# A crystal with a wanted density among crystals of space group Imm2

Using VASP and PBEsol, the density of 10 crystals of space group Imm2 is calculated candidate by candidate until one reaches 7.08 g/cm³ within 0.30 g/cm³. For every candidate, the mean atomic mass is known in advance:

| candidate | mean atomic mass (u) |
|---|---|
| Ga5AsP3N | 53.0 |
| Hf2Pb4Sb2O13 | 78.0 |
| HfTa3WC5 | 96.5 |
| Ba4Cu4SbAsP2 | 88.5 |
| Sn2Pb4Bi2O13 | 80.6 |
| Mg3ZnF8 | 24.2 |
| GaIn4Sb3N2 | 92.2 |
| YTaW2Mo2 | 138.2 |
| Zr4NbC3N2 | 52.2 |
| BeHg2Te2S | 116.2 |

Among crystals of space group Imm2, earlier results show that the density is mostly higher where the mean atomic mass is higher. This rule guides the search.

To start, we take HfTa3WC5, which gives 14.55 g/cm³.

To bring the value down, Mg3ZnF8 is calculated (mean atomic mass 24.2 u, lower): 3.62 g/cm³.

By a straight line through the two latest results, the target lies near a mean atomic mass of 47.1 u. Trying Zr4NbC3N2 (52.2 u) gives 7.21 g/cm³.

Here we have found the crystal in question, and no further run is needed.